### V2Mo2TeS7 (P3m1): solving for the biaxial strain in the (0001) plane that yields a given strain normal to the plane

At what biaxial strain in the (0001) plane does V2Mo2TeS7 (P3m1) reach a strain normal to the plane of 0.350 %, to within 0.100 %? To find out, we run PBE+D3(BJ) calculations in VASP 6.6.1 at several settings. The set of settings that can be run is fixed to -2, -1, +1 and +2 %.

Running at +2 % first, we obtain -1.264 %. The result so far is too low. Since a crystal that is stretched in a plane usually gets thinner across it, the next run moves to +1 %, which gives -0.657 %. Drawing a straight line through the last two points puts the target near -0.7 %. We run at -1 %, the closest setting we can use, and get 0.331 %. This is within the tolerance of the target, so the search stops here.